At what number of layers does the ionisation energy of MoTe2 (P6_3/mmc) come to 4.938 eV, to within 0.007 eV? I looked for it with LDA, run in PySCF. I took structures that had already been relaxed with rev-vdW-DF2. I can only run it at 1, 2, 3 and 4 layers.

At 2 layers, the first result is 5.016 eV. That is too high. One run doesn't show which way to go, so I made a second one at 1 layer. It gives 5.076 eV. The result moved away from the target. The next run, at 3 layers on the other side, gives 4.966 eV. That step went the right way but not far enough. So I went further, to 4 layers. It gives 4.936 eV. This one is within the tolerance. The search is finished.